### Au (fcc): finding the pressure that gives a chosen bulk modulus

Which pressure puts the bulk modulus of Au (fcc) at 205 GPa, within 2 GPa? Calculations with PBEsol in Quantum ESPRESSO settle it. Runs are only available at 0, 1.5, 3, 4.5 and 6 GPa.

Starting at 0 GPa: 177 GPa. Since the starting run used an extreme setting and fell short, everything left lies on one side of it. 3 GPa is next and gives 194 GPa. A linear estimate from the last two runs points to about 4.9 GPa, so I ran the nearest setting, 4.5 GPa: 202 GPa. That moved the right way but too little. At 6 GPa I get 210 GPa. Neither 4.5 GPa nor 6 GPa gets within the tolerance of the target, although 205 GPa lies between their results and no setting exists between them. 4.5 GPa is closest with 202 GPa, and interpolating between the two gives about 5.1 GPa.